At which strain along [001] under uniaxial stress does the volume per atom of PdPtSiGe (Pmn2_1) reach 16.065 Å³, within 0.008 Å³? We answer this with PET-OMat-S calculations in UPET. Calculations are available only at -1, 0, +1 and +2 %.

Starting at 0 % gives 15.965 Å³. The result so far is too low. Given that stretching a crystal usually gives it more volume, +2 % is run next and yields 16.064 Å³. This satisfies the tolerance, and the search is complete after two runs.